Calculations with PBE in VASP were used to establish the share of S replaced by Se at which MgS (rock salt) attained a maximum zone-centre vibration frequency of 250.81 cm⁻¹, with a tolerance of 4.00 cm⁻¹. The grid of settings comprised 0, 50, 75 and 100 % only.

The search began at 100 %, where the value was 207.87 cm⁻¹. The starting run was made at the end of the available range, and its value was too low. Only settings on one side were left, and 75 % was tried next. It gave 228.39 cm⁻¹. From the last two points, a linear estimate put the target at roughly 48 %. The closest setting, 50 %, was used next and gave 251.10 cm⁻¹. This was within the tolerance, and the search ended.